Goal: a volume per atom of 12.12 Å³ for ZrMnO3 (R3c), within 0.02 Å³, by choosing the biaxial strain in the (0001) plane. Method: rigid-ion Morse, run in LAMMPS. Runs are available only at -3, -2, -1 and 0 %.

First run: at 0 %, the result is 12.36 Å³.

So far the value is too high. We know that stretching a crystal usually gives it more volume. The search therefore moves to −1 %. The result is 12.23 Å³.

The last two runs define a straight line. That line hits the target at roughly −1.8 %. The run at −2 %, the nearest setting, gives 12.11 Å³.

The target was 12.12 Å³. This result lies within the tolerance, so we stop after three runs.

All runs so far are collected below in the order in which they were carried out.

| strain (%) | volume per atom (Å³) |
|---|---|
| 0 | 12.36 |
| −1 | 12.23 |
| −2 | 12.11 |